A work function of 5.3 eV, within 0.1 eV, is the target. The 11 candidates are films that contain oxygen, and each is calculated individually with r2SCAN in the unnamed plane-wave code.

For each candidate, the mean nearest-neighbour distance is available from earlier calculations. The table that follows gives these values.

\begin{tabular}{lrrr}
\hline
candidate & crystal structure & film & mean nearest-neighbour distance (Å) \\
\hline
MgZn4O5(100) & C2/m & 8.7 Å & 1.976 \\
Ba2Cu3O5(100) & Cmmm & 7.9 Å & 2.005 \\
TiNbO4(100) & I-4m2 & 7.8 Å & 1.882 \\
Mo2O3(10-11) & R-3c & 9.7 Å & 1.994 \\
ZrTi2N2O(110) & I4mm & 6.6 Å & 2.084 \\
Cd5HgO6(010) & C2/m & 15.0 Å & 2.299 \\
ZrO(10-10) & P-62m & 7.6 Å & 2.184 \\
Mg3Zn2O5(100) & C2/m & 4.3 Å & 1.880 \\
Ti3Ir3Se2O10(100) & – & 10 Å, Se at the surface & 2.003 \\
NaMoO2(11-20) & R-3m & 7.1 Å & 2.104 \\
Sr2Ca2Bi2O(100) & Imm2 & 7.2 Å & 2.711 \\
\hline
\end{tabular}

Among films that contain oxygen, a larger mean nearest-neighbour distance mostly goes with a smaller work function, as earlier results show. The search uses this to choose the next candidate. Beginning with Sr2Ca2Bi2O(100), the calculated work function is 3.3 eV. Since the result is too low, Cd5HgO6(010) is chosen next for its smaller mean nearest-neighbour distance of 2.299 Å. It yields 4.8 eV. A straight line through the last two results puts the target at a mean nearest-neighbour distance of about 2.162 Å. Of the crystals left, ZrO(10-10) comes nearest (2.184 Å) and gives 3.5 eV. Contrary to expectation, ZrO(10-10) lies further from the target. This shows that the mean nearest-neighbour distance alone does not decide the outcome. Being below the target, this calls for a candidate with a smaller mean nearest-neighbour distance. Mg3Zn2O5(100), at 1.880 Å, gives 5.3 eV. The result meets the target of 5.3 eV within the tolerance. This crystal is the one sought, and the search ends after four runs.